### Finding the pressure that gives RbN3 (P4/mmm) a chosen density

Let's find the pressure at which the density of RbN3 (P4/mmm) hits 3.25 g/cm³, within 0.05 g/cm³. We use VASP with r2SCAN for each run. The list of possible settings is short: 0, 4, 8 and 12 GPa. Nothing outside that list can be run.

A first run at 12 GPa gives 3.61 g/cm³. The result is too high. It helps to recall that pressure raises the density. Following that, we try 4 GPa, which gives 3.12 g/cm³.

A straight line through the two most recent points crosses the target at about 6.1 GPa. Running at the nearest setting, 8 GPa, gives 3.39 g/cm³. There is no setting left to try. Between 4 GPa and 8 GPa, which are neighbours, the result passes 3.25 g/cm³, but both runs fall outside the tolerance. We report 4 GPa as the closest, with 3.12 g/cm³, and note that a straight line between the two results gives about 5.9 GPa.